At which biaxial strain in the (001) plane does Al2Ga2AsPN2 (P2) attain a mean nearest-neighbour distance of 2.083 Å, to within 0.001 Å? This was determined from r2SCAN calculations performed with the unnamed code. Calculations are available only at the following settings: 0, +0.5, +1 and +1.5 %.

The first run, at +0.5 %, gives 2.086 Å. Because stretching a crystal usually moves its atoms apart, a value that is too high indicates on which side the target lies. The next run was therefore made at 0 % and yielded 2.083 Å. The result is within the tolerance, so no further runs were required.